The runs below search for the biaxial strain in the (10-10) plane that gives Al2SbP (R3m) a minimum direct gap of 0.242 eV, allowing 0.004 eV either way. They were done with WC in Quantum ESPRESSO 7.5. The geometries were not relaxed with the method used for the values here, but with PBEsol. Calculations exist at -1.5, -1, -0.5 and 0 %. Settings in between were not run.

Starting at 0 %, the calculation gives 0.329 eV. The first run used a setting at one end of the available range, and its value came out too high. Only settings on one side of it remain, so the next run uses -0.5 %. It gives 0.306 eV.

Following a straight line through the two most recent runs, the target would be met at roughly -1.89 %. At -1.5 %, the nearest setting, the result is 0.243 eV. That lies close enough to the target of 0.242 eV, so no further runs are needed.